# Finding a crystal with a wanted elastic constant C33 among crystals that contain nickel

Using SIESTA with PBE, the elastic constant C33 is calculated for one candidate at a time, to find which of 9 crystals that contain nickel has a value of 431 GPa, within 9 GPa.

Earlier calculations give the formation energy for every candidate, as shown in the following table.

| candidate | structure | formation energy (eV/atom) |
|---|---|---|
| NiCu2AuSn4 | P3m1 | -0.0320 |
| Ni2CuSn | P-6m2 | 0.2354 |
| Li2NiH4 | I4/mmm | -0.2741 |
| VNiF | R3m | -0.9905 |
| FeNi | P4/mmm | -0.0756 |
| NiS | NiAs type | -0.3270 |
| NiW | R-3m | 0.2412 |
| Ni4Si3Ge | R3 | -0.3094 |
| NiRu | P4/mmm | 0.1643 |

Among crystals that contain nickel, a higher formation energy has mostly been found together with a higher elastic constant C33 in earlier results, so this helped decide which candidate to try next.

The first calculation is for VNiF and gives 100 GPa. This is too low, so the next candidate has a higher formation energy: NiRu, with 0.1643 eV/atom. It gives 325 GPa. Since the result is below the target, a crystal with a higher formation energy is chosen next. This is NiW, whose formation energy is 0.2412 eV/atom, and it gives 437 GPa. This matches the target of 431 GPa within the tolerance, so the search among the crystals ends here.